**A search of crystals of space group Pm for a given shear modulus**

Which of the 8 crystals of space group Pm has a shear modulus of 20.9 GPa? A result within 2.0 GPa is accepted, and the shear modulus is obtained for each candidate separately from PET-OMAD-S calculations in UPET. The following values of the mean nearest-neighbour distance are available from earlier calculations.

| candidate | mean nearest-neighbour distance (Å) |
|---|---|
| AlIn7Sb3As2P3 | 2.56 |
| ZnGa2SnN4 | 1.96 |
| Cd2Pb6Se5S3 | 2.91 |
| BeCd2HgSe4 | 2.43 |
| Al2Ga2SbN3 | 1.97 |
| Pd3Pt5Si8 | 2.42 |
| TaW3Mo2B2P2 | 2.32 |
| Ta2Nb2Si3Ge | 2.62 |

The selection is guided by earlier results for crystals of space group Pm, in which a larger mean nearest-neighbour distance mostly accompanies a lower shear modulus.

The first candidate is AlIn7Sb3As2P3, and its shear modulus is found to be 24.3 GPa.

The value lies above the target. A candidate with a larger mean nearest-neighbour distance is therefore needed, and Ta2Nb2Si3Ge, with 2.62 Å, is calculated, giving 62.2 GPa.

Against expectation, Ta2Nb2Si3Ge has taken the search further from the target. Thus the mean nearest-neighbour distance alone does not decide the outcome, and further candidates must be tried. As the result is too high, Cd2Pb6Se5S3 is taken next, its mean nearest-neighbour distance of 2.91 Å being larger. The calculation gives 21.0 GPa.

This crystal meets the target within the tolerance, and no further candidates are examined after three runs.